## Tuning the density of states near the Fermi level of SrLaCuO4 (I4mm) by biaxial strain in the (001) plane

Here we look for the biaxial strain in the (001) plane at which the density of states near the Fermi level of SrLaCuO4 (I4mm) equals 0.280 states/eV per atom, within 0.006 states/eV per atom, based on r2SCAN calculations in VASP. Runs are available only at the following settings: -3, -1.5, 0, +1.5 and +3 %.

Starting at 0 %, the calculation gives 0.262 states/eV per atom. Since the result lies below the target and one run says nothing about the trend, a second run is made at +1.5 %. It yields 0.236 states/eV per atom. A linear estimate from the last two runs points to about -1.0 %. The run is made at -1.5 %, the nearest available setting, and yields 0.292 states/eV per atom. The search ends without a match. Settings -1.5 % and 0 % are neighbours, and the target of 0.280 states/eV per atom falls between their results, yet both miss the tolerance. The nearer one is -1.5 %, which gives 0.292 states/eV per atom. Drawing a straight line between the two results puts 0.280 states/eV per atom at roughly -0.9 %.